Calculations with r2SCAN in the unnamed plane-wave code were run to find the biaxial strain in the (001) plane that brings the strain normal to the plane of TaNb2C3 (Immm) to −0.551 %, within 0.100 %. Runs are restricted to -2, -1, +1 and +2 %, and no intermediate settings can be computed.

With the first setting, −2 %, the value is 1.322 %. Because a crystal that is stretched in a plane usually gets thinner across it, a value that is too high calls for a move toward −1 %. The run there gives 0.628 %.

A straight line through the last two runs reaches the target at about +0.7 %. The nearest available setting is +1 %, which gives −0.605 %. Since the result falls within the tolerance of the target, the search ends.